Aim: a crystal among 12 crystals of space group P3m1 with a volume per atom of 12.1 Å³, within 0.8 Å³. Method: PBEsol in VASP, one candidate at a time.

I use the known mean atomic mass of each candidate, given in this table:

| candidate | mean atomic mass (u) |
|---|---|
| NbSi7C8 | 24 |
| AuSbO2 | 88 |
| Au4Pd5Sn3 | 140 |
| Al5GaSb3As3 | 66 |
| GeSn | 96 |
| Mg4SiGeO8 | 23 |
| Si5Ge6C | 49 |
| Zn5PbTe6 | 108 |
| HfTiMo2CN3 | 59 |
| AlGa3In2Sb6 | 100 |
| TaSnC2 | 81 |
| Ti2NbP2C | 44 |

I guide the choice by a trend seen in earlier results for crystals of space group P3m1: those with a higher mean atomic mass mostly have a larger volume per atom.

The first candidate is AlGa3In2Sb6, which gives 30.7 Å³.

Too high. The next candidate has a lower mean atomic mass: Mg4SiGeO8 (23 u). The result is 10.7 Å³.

From a straight line through the previous two points, I expect the target at a mean atomic mass of roughly 28 u. I calculate NbSi7C8 (24 u), the nearest one left, and obtain 10.8 Å³.

With the result below the target, I go to a higher mean atomic mass and calculate Ti2NbP2C (44 u). It gives 13.5 Å³.

After four runs I end the search here. By the results so far and the rule I followed, the mean atomic mass of the wanted crystal should lie between 24 u and 44 u. None of the remaining candidates has a value in that range. The nearest I came was 10.8 Å³, for NbSi7C8.